The task is to find the biaxial strain in the (010) plane that brings the mean nearest-neighbour distance of WMoSi2Ge2 (C2/m) to 2.635 Å, within 0.002 Å. Each run is a calculation with PBEsol in GPAW. The choice of setting is limited. A run can be made at -1.5, -0.75, 0, +0.75 and +1.5 % only.

The search starts at 0 %, which gives 2.630 Å. The current value is too low. We recall that stretching a crystal usually moves its atoms apart. This points to +0.75 % as the next setting, and the calculation gives 2.641 Å. The target of 2.635 Å falls between the results of 0 % and +0.75 %, which are adjacent settings. Both miss the tolerance. We therefore report 0 % as the closest, with 2.630 Å. A linear estimate gives about +0.34 % for the target.